Here we search for the pressure that brings the lattice parameter c of InAlN2 (P3m1) to 5.34 Å within 0.01 Å, using PET-MAD-S 1.6 in UPET. Only 0, 5, 10, 15 and 20 GPa can be chosen as settings for a run.

Our first calculation is at 0 GPa. It gives 5.45 Å. The current value is too high, and since pressure usually shortens the lattice parameters, we choose 5 GPa for the next run. It yields 5.41 Å. Fitting a straight line through the last two results gives about 13.8 GPa. The next run is at 15 GPa, as close as we can get, and it gives 5.34 Å. With this, we are within the tolerance of the target, and no further runs are needed.